Selecting a crystal by elastic constant C11 among crystals of space group P-43m

Among 15 crystals of space group P-43m, a crystal with an elastic constant C11 of 130 GPa, within 3 GPa, is sought. Each elastic constant C11 comes from a SevenNet-0 calculation in SevenNet, done one candidate after another. Values of the mean nearest-neighbour distance from earlier calculations are collected below for all candidates.

```json
[
  {"candidate": "Na2Zn3Te4", "mean nearest-neighbour distance (Å)": 2.7963},
  {"candidate": "GaIn3Sb4", "mean nearest-neighbour distance (Å)": 2.7826},
  {"candidate": "Si5Ge3", "mean nearest-neighbour distance (Å)": 2.3891},
  {"candidate": "Zn4Se3S", "mean nearest-neighbour distance (Å)": 2.4252},
  {"candidate": "TaSi3Ge4", "mean nearest-neighbour distance (Å)": 2.4539},
  {"candidate": "Na3LuCdSe4", "mean nearest-neighbour distance (Å)": 2.7659},
  {"candidate": "ZnCd3S4", "mean nearest-neighbour distance (Å)": 2.4552},
  {"candidate": "GeSn4C3", "mean nearest-neighbour distance (Å)": 2.2708},
  {"candidate": "BeCu3S4", "mean nearest-neighbour distance (Å)": 2.1759},
  {"candidate": "Zn3CdSe4", "mean nearest-neighbour distance (Å)": 2.5196},
  {"candidate": "Al4AsP3", "mean nearest-neighbour distance (Å)": 2.3964},
  {"candidate": "Ga4PN3", "mean nearest-neighbour distance (Å)": 2.0621},
  {"candidate": "GaIn3P4", "mean nearest-neighbour distance (Å)": 2.4780},
  {"candidate": "Ga4Sb3P", "mean nearest-neighbour distance (Å)": 2.5348},
  {"candidate": "Ge3Sn5", "mean nearest-neighbour distance (Å)": 2.7283}
]
```

Earlier results for crystals of space group P-43m show that those with a larger mean nearest-neighbour distance mostly have a lower elastic constant C11, and this guides the choice.

The first candidate is GaIn3P4, with an elastic constant C11 of 91 GPa. Too low. Next comes BeCu3S4, whose mean nearest-neighbour distance is smaller at 2.1759 Å, and it gives 114 GPa. Ga4PN3 follows, as its mean nearest-neighbour distance of 2.0621 Å is smaller and the last result was too low. The result is 128 GPa. Here the result falls within the tolerance, identifying this crystal as the one looked for.